For ZnO (wurtzite), which biaxial strain in the (0001) plane gives a density of 5.590 g/cm³? Within 0.010 g/cm³ is close enough. Calculations with WC in SIESTA 5.4.2 will tell. We can only run the calculations at -3, -1.5, 0, +1.5 and +3 %.

We start at 0 %. The result is 5.682 g/cm³. So far the value is too high. Since stretching a crystal usually lowers its density, the search moves to +3 %. The result is 5.556 g/cm³.

Fit a straight line to the last two points. It meets the target at about +2.2 %. So the next run is at +1.5 %, the nearest setting, and gives 5.628 g/cm³. The target of 5.590 g/cm³ lies between the results for +1.5 % and +3 %. These are neighbouring settings. Neither result is within the tolerance. The closest is +3 %, at 5.556 g/cm³. A straight line between the two reaches the target at about +2.3 %.